**Screening crystals of space group Cc for a target band gap**

Which of these 14 crystals of space group Cc has a band gap of 1.6 eV, within 0.1 eV? The band gap is calculated with PBE in the unnamed plane-wave code, one candidate at a time. To guide the choice, the mean atomic mass is known for all candidates:

| candidate | mean atomic mass (u) |
|---|---|
| Al2S3 | 30.03 |
| Lu4NbGaO10 | 63.91 |
| Lu4NbAlO10 | 61.23 |
| HfTiN2O | 54.07 |
| Li2GeSe3 | 53.90 |
| Cs3La3Si2I4 | 114.94 |
| ScBS2O | 27.18 |
| Nb4AsP3 | 67.43 |
| Lu4NbInO10 | 66.72 |
| Si2GeN4 | 26.40 |
| Hf3TiN2 | 101.89 |
| Ag2GeS3 | 64.09 |
| Li2GeS3 | 30.45 |
| Ga3As2P | 65.00 |

Among crystals of space group Cc, a higher mean atomic mass has mostly gone with a smaller band gap in earlier results. That is a useful guide for picking the next candidate.

First up is Nb4AsP3, with a result of 0.0 eV. To bring the value up, a crystal with a lower mean atomic mass is needed. Li2GeS3, with a mean atomic mass of 30.45 u, gives 2.4 eV. Since the result is above the target, a crystal with a higher mean atomic mass comes next. Li2GeSe3, at 53.90 u, gives 1.6 eV. That is close enough to 1.6 eV, which makes this the crystal the search was after.